# Target density of W2C (P-31m) and the biaxial strain in the (0001) plane that yields it

This section determines the biaxial strain in the (0001) plane that gives W2C (P-31m) a density of 16.94 g/cm³, within 0.02 g/cm³, from optB86b-vdW calculations in VASP. The available settings are limited to -2.25, -1.5, -0.75 and 0 %.

The search begins at 0 %, which gives 16.78 g/cm³. So far the result is too low. From physics, stretching a crystal usually lowers its density. This points to -1.5 %, and the run gives 17.01 g/cm³. A straight line through the last two runs reaches the target at about -1.04 %. The nearest available setting is -0.75 %, which gives 16.90 g/cm³. Between -1.5 % and -0.75 %, two adjacent settings, the result passes the target of 16.94 g/cm³, but neither run lands within the tolerance. We report -0.75 % as the closest, with 16.90 g/cm³. Linear interpolation places the target at about -1.02 %.